The search covers 10 crystals of space group P3m1 that contain silicon. Sought: a basal-plane Drude plasma energy of 4.063 eV within 0.100 eV, calculated with PBE in VASP 6.6.1, one candidate per run.

Volume per atom of each candidate, from earlier calculations:

```
candidate  volume per atom (Å³)
NiPdSi                    13.45
NiPtSi                    13.75
ZrWSi                     18.29
TaNbSi                    17.73
TaSi2C3                   11.78
MoSi2C3                   11.26
NbSiC2                    12.39
CoNiSi                    10.81
ZrNbSi                    19.53
WSi2C3                    11.31
```

Among crystals of space group P3m1 that contain silicon, those with a larger volume per atom have mostly had a higher basal-plane Drude plasma energy in earlier results. The choice follows this trend. Run 1: ZrWSi. Result 4.211 eV. A smaller volume per atom should lower the result. Candidate TaNbSi (17.73 Å³) gives 5.037 eV. Against the rule of thumb, TaNbSi lands further from the target. The volume per atom alone does not decide the result. Since the value is above the target, NiPtSi follows, with its smaller volume per atom of 13.75 Å³. It gives 5.284 eV. Contrary to the expected trend, NiPtSi ends up further from the target. The volume per atom does not account for everything. Since the value is above the target, CoNiSi follows, with its smaller volume per atom of 10.81 Å³. It gives 4.130 eV. This crystal meets the target within tolerance, found after four runs. End of search.